Our question: which of 13 crystals of space group Fm-3m has a Debye temperature of 630 K, within 20 K? We calculate the Debye temperature for one candidate at a time, with SevenNet-0+D3(BJ) in SevenNet. Before we start, here is the mean nearest-neighbour distance of each candidate, taken from earlier calculations.

```json
[
  {"candidate": "NaScTi2O6", "mean nearest-neighbour distance (Å)": 2.0666},
  {"candidate": "NaTi2BiO6", "mean nearest-neighbour distance (Å)": 2.0922},
  {"candidate": "BaSrZr2O6", "mean nearest-neighbour distance (Å)": 2.2764},
  {"candidate": "Ba2TaAsO6", "mean nearest-neighbour distance (Å)": 2.2091},
  {"candidate": "NaLi7F8", "mean nearest-neighbour distance (Å)": 2.0176},
  {"candidate": "Cs2GePbCl6", "mean nearest-neighbour distance (Å)": 2.9036},
  {"candidate": "NaCeTi2O6", "mean nearest-neighbour distance (Å)": 2.0933},
  {"candidate": "Ba2TiPbO6", "mean nearest-neighbour distance (Å)": 2.1934},
  {"candidate": "Ba2ScNbO6", "mean nearest-neighbour distance (Å)": 2.2121},
  {"candidate": "Ba2TaAlO6", "mean nearest-neighbour distance (Å)": 2.1558},
  {"candidate": "SrTi2PbO6", "mean nearest-neighbour distance (Å)": 2.1280},
  {"candidate": "Ba2NbAlO6", "mean nearest-neighbour distance (Å)": 2.1548},
  {"candidate": "K2PdF6", "mean nearest-neighbour distance (Å)": 2.1670}
]
```

Here a rule from crystals of space group Fm-3m helps. As the mean nearest-neighbour distance goes up, the Debye temperature mostly goes down in these crystals. We choose accordingly.

Candidate one is Ba2TaAsO6, with a result of 403 K. To bring the value up, the next candidate has a smaller mean nearest-neighbour distance: NaLi7F8 (2.0176 Å). The result is 618 K. This crystal meets the target, 630 K, and we stop after two runs.